Which of 15 crystals that contain aluminium has a band gap of 2.00 eV, to within 0.20 eV? To answer this, the band gap is calculated with LDA (VWN) in FLEUR for one candidate at a time. These calculations start from structures that had already been relaxed with r2SCAN.

For each candidate, the mean atomic mass is already available and is listed below.

| candidate | structure | mean atomic mass (u) |
|---|---|---|
| Hf2Al3Pd | R-3m | 90.72 |
| Al2CuPt | P4mm | 78.15 |
| TiAlCN | R3m | 25.22 |
| AlN | NiAs type | 20.49 |
| AlInSe3 | R-3 | 75.74 |
| BaHfAl2O6 | P4/mmm | 46.58 |
| Al5InN6 | P3m1 | 27.81 |
| ScAl3O6 | R-3 | 22.19 |
| LaAlO3 | cubic perovskite | 42.78 |
| AlGa2Ag3O6 | C2/m | 48.84 |
| LaLuAl2O6 | P4/mmm | 46.38 |
| Al3GaO6 | R-3 | 24.67 |
| AlInP2 | P-4m2 | 50.94 |
| Al2Ni | C2/m | 37.55 |
| Al2O3 | R3m | 20.39 |

Among crystals that contain aluminium, a higher mean atomic mass has in earlier results mostly gone together with a smaller band gap. The search draws on this tendency.

1. The search begins with ScAl3O6, whose band gap is calculated to be 4.91 eV.
2. The result lies above the target. A candidate with a higher mean atomic mass is therefore selected, namely AlInP2, at 50.94 u, and its calculation yields 1.28 eV.
3. A linear estimate from the last two results suggests a mean atomic mass of roughly 45.24 u. Among the candidates left, LaLuAl2O6 (46.38 u) is nearest, and its calculation yields 3.14 eV.
4. A straight line through the preceding two results meets the target at a mean atomic mass of approximately 49.17 u. The candidate closest to this is AlGa2Ag3O6, with 48.84 u, and it yields 0.96 eV.
5. Being too low, this value points to a crystal with a lower mean atomic mass. BaHfAl2O6, with 46.58 u, is calculated next and gives 2.04 eV.

This crystal is therefore the one sought, and the search ends.